Among 10 crystals of four elements, a crystal with an effective electron mass of 0.31 mₑ, within 0.02 mₑ, is sought. Candidates are calculated one after another with r2SCAN, using VASP.

The following table gives, for each candidate, the minimum direct gap taken from earlier calculations.

| candidate | structure | minimum direct gap (eV) |
|---|---|---|
| Y2AlBN4 | Cm | 2.6 |
| Sc3Al2BN6 | P3m1 | 3.1 |
| GaInAg2O4 | C2/m | 1.3 |
| Mg3Zn3TeS5 | P3m1 | 1.0 |
| Pb2CBr2O3 | P4/mbm | 3.2 |
| Be4CdSe2S3 | R3m | 2.5 |
| MgHg2PbTe4 | R3m | 0.5 |
| CsRbPtI6 | F-43m | 0.7 |
| TiSnPb2O6 | I4/m | 2.8 |
| Sr2ZrHfO6 | P2_1/c | 4.4 |

Among crystals of four elements, earlier results indicate that a larger minimum direct gap mostly goes with a larger effective electron mass. The search uses this as a guide. The search starts with Y2AlBN4, for which the calculation gives 0.38 mₑ. As the value is too high, a candidate with a smaller minimum direct gap is selected, namely Be4CdSe2S3, with 2.5 eV. Its result is 0.50 mₑ. Against the expected tendency, Be4CdSe2S3 takes the result further from the target. The minimum direct gap evidently does not determine the outcome alone, and the search goes on. To bring the result down, a candidate with a smaller minimum direct gap is needed. The next calculation is for GaInAg2O4, with a minimum direct gap of 1.3 eV, and gives 0.32 mₑ. This lies within the tolerance, and the crystal is accordingly the one being looked for.